### Screening of crystals that contain bismuth for a target minimum direct gap

Sought: a crystal, out of 12 crystals that contain bismuth, whose minimum direct gap is within 0.1 eV of 1.4 eV. Method: HSE06@PBE. Program: GPAW 26.7.0. One candidate per run. Lattice parameters and atomic positions come from an earlier relaxation with r2SCAN.

The mean atomic mass of each candidate is already known:

| candidate | structure | mean atomic mass (u) |
|---|---|---|
| BaNaHfBiO6 | F-43m | 64.4 |
| BiOF | R-3m | 81.3 |
| Ba2BiSbO6 | Fm-3m | 70.1 |
| LiHf2BiO6 | Fm-3m | 66.9 |
| LiMoBiO6 | Imma | 45.3 |
| LuAl2BiO6 | P4/mmm | 53.4 |
| Bi2O3 | P2_1/c | 93.2 |
| Bi4TeSeO4 | Cmmm | 110.6 |
| GaAu2BiO4 | P-3m1 | 92.1 |
| Ca2TaBiO6 | Amm2 | 56.6 |
| Tl3BiSe3 | R3m | 151.3 |
| KMgBiH6 | P3m1 | 30.9 |

Among crystals that contain bismuth, a higher mean atomic mass mostly goes with a smaller minimum direct gap, according to earlier results. The choice of the next candidate follows this trend. Starting with GaAu2BiO4 gives 1.8 eV. Since the result exceeds the target, the search turns to Bi4TeSeO4, whose mean atomic mass is higher, at 110.6 u. Its result is 1.7 eV. The result is too high. Tl3BiSe3, with a higher mean atomic mass of 151.3 u, follows and gives 1.4 eV. This is within the tolerance of the target, so this crystal is the one sought.